## Finding the biaxial strain in the (001) plane that gives InCuSe2 (P-4m2) the wanted strain normal to the plane

Let's find, for InCuSe2 (P-4m2), the biaxial strain in the (001) plane at which the strain normal to the plane is 2.76 %, allowing 0.30 % either way. The calculations are done with rSCAN in GPAW. Here the choice is fixed in advance: a run is possible at -2, -1, +1 and +2 % and at no other setting.

Starting with +2 %, the result is -2.64 %. With the value too low, and given that a crystal that is stretched in a plane usually gets thinner across it, the next setting to try is -1 %. It gives 1.29 %. Put a straight line through the last two results and it crosses the target around -2.1 %. The closest setting on offer is -2 %, which gives 2.56 %. Close enough to 2.76 %, and the search ends after three runs.